**Which of the crystals of space group Imm2 that contain phosphorus has the wanted shear modulus**

There are 8 crystals of space group Imm2 that contain phosphorus to choose from. We want one with a shear modulus of 23.8 GPa, give or take 0.7 GPa. We calculate one candidate at a time with PET-MAD-S 1.6 in UPET.

The table below lists the formation energy of each candidate. These values come from earlier calculations.

```
candidate   formation energy (eV/atom)
Al5As4P                        -0.6361
Ga5As4P                        -0.4551
In5As4P                        -0.3769
Al5SbAs2P2                     -0.5579
In3AsPN                        -0.1513
Ga4InSb3P2                     -0.2762
In5Sb3P2                       -0.2563
Ga2BP3                         -0.3792
```

Among crystals of space group Imm2 that contain phosphorus, a higher formation energy mostly goes with a lower shear modulus. This is known from earlier results. It guided my choice.

We start with In5As4P. The result is 24.9 GPa. The result is above the target. The next candidate should have a higher formation energy. We choose In5Sb3P2, at -0.2563 eV/atom. It gives 23.7 GPa. This is within the tolerance of the target. So this is the crystal we were looking for.